Searching among films with (001) faces for a target ionisation energy

Which of 11 films with (001) faces has an ionisation energy of 6.78 eV, within 0.10 eV? To answer this, candidates are calculated one after another with r2SCAN in VASP. The table below lists the mean nearest-neighbour distance of every candidate, taken from earlier calculations.

```
candidate,crystal structure,film,mean nearest-neighbour distance (Å)
HfTiO4(001),C2/m,19.4 Å,1.8996
CsI(001),rock salt,11.7 Å,3.8710
NaSbO2(001),C2/c,10.9 Å,2.0491
ZnF2(001),rutile,7.8 Å,1.9396
BaCl2(001),Pnma,18.7 Å,3.0884
Ta2CoO6(001),P4_2/mnm,4.5 Å,1.8677
RhSbS(001),P2_13,9.0 Å,2.4016
BaSe(001),rock salt,16.7 Å,3.2781
PbF2(001),Pnma,3.8 Å,2.2883
PbO2(001),rutile,3.4 Å,2.0808
CaCl2(001),Pnnm,6.2 Å,2.6423
```

The choice was guided by earlier results for films with (001) faces, among which those with a larger mean nearest-neighbour distance mostly have a lower ionisation energy.

1. The first candidate is BaSe(001), and its ionisation energy comes out as 4.45 eV.
2. Because this is too low, we move to a smaller mean nearest-neighbour distance and calculate PbO2(001), whose mean nearest-neighbour distance is 2.0808 Å. This gives 8.22 eV.
3. A linear estimate from the last two results points to a mean nearest-neighbour distance of about 2.5381 Å. The closest remaining candidate is CaCl2(001), with 2.6423 Å, which gives 6.82 eV.

This crystal is therefore the one the search was looking for.